Using UPET 0.3.1 with PET-OMAD-S, we locate the biaxial strain in the (001) plane at which TiZnCdSe4 (I-4) reaches a density of 4.96 g/cm³ to within 0.01 g/cm³. The available settings are limited to -3, -1.5, 0, +1.5 and +3 %.

The search begins at 0 %, which gives 5.08 g/cm³. We know that stretching a crystal usually lowers its density. As the present value is too high, the search continues with +3 % and obtains 4.96 g/cm³. This value is within the tolerance, which ends the search.